Here we search 14 crystals of three elements for a bulk modulus of 96.0 GPa. The tolerance is 6.0 GPa. We calculate one candidate after the other with LDA in GPAW.

Earlier calculations give the mean nearest-neighbour distance of each candidate. Here they are.

\begin{tabular}{lrr}
\hline
candidate & structure & mean nearest-neighbour distance (Å) \\
\hline
Mg3ZnO4 & Pm-3m & 2.087 \\
HfTiN2 & P-6m2 & 2.152 \\
YScN2 & P4/mmm & 2.314 \\
AlGaAu & half-Heusler & 2.590 \\
Mg3CdO4 & Pm-3m & 2.170 \\
TiSi3Ge4 & P-43m & 2.412 \\
Hg3SeS2 & P3m1 & 2.537 \\
Cu3AsSe4 & P-43m & 2.353 \\
Ca3AsN & Pm-3m & 2.521 \\
GaInS3 & R3c & 2.410 \\
Al3Sb2As & I-4m2 & 2.555 \\
In3As2P & Imm2 & 2.551 \\
Li2GaAu & F-43m & 2.635 \\
Li9BiSb2 & Immm & 2.777 \\
\hline
\end{tabular}

Among crystals of three elements, a larger mean nearest-neighbour distance mostly goes with a lower bulk modulus, according to earlier results. That helps us pick the next candidate.

Our first calculation is for Al3Sb2As. It gives 58.9 GPa.

That is too low. So next we pick a crystal with a smaller mean nearest-neighbour distance: TiSi3Ge4, at 2.412 Å. It gives 77.4 GPa.

From the last two results, a straight line points to a mean nearest-neighbour distance of roughly 2.268 Å. We take YScN2, with 2.314 Å, as the closest. It gives 199.4 GPa.

Draw a straight line through the last two results. It reaches the target near a mean nearest-neighbour distance of 2.397 Å. The closest remaining candidate is GaInS3 (2.410 Å), and it gives 92.6 GPa.

This is the crystal we were looking for.